Finding the strain along [001] under uniaxial stress that gives Sc3AlN4 (Cmmm) a chosen volume per atom

At which strain along [001] under uniaxial stress does the volume per atom of Sc3AlN4 (Cmmm) come to 10.228 Å³, within 0.009 Å³? Calculations with LDA in the unnamed plane-wave code answer this. Runs are available only at the following settings: -1, 0, +1 and +2 %.

A first run at −1 % yields 10.169 Å³.

At this point the value is too low. We know that stretching a crystal usually gives it more volume. Following that, the next choice is 0 %, and the result is 10.227 Å³. That is within the tolerance of the target, so the search ends after two runs in total.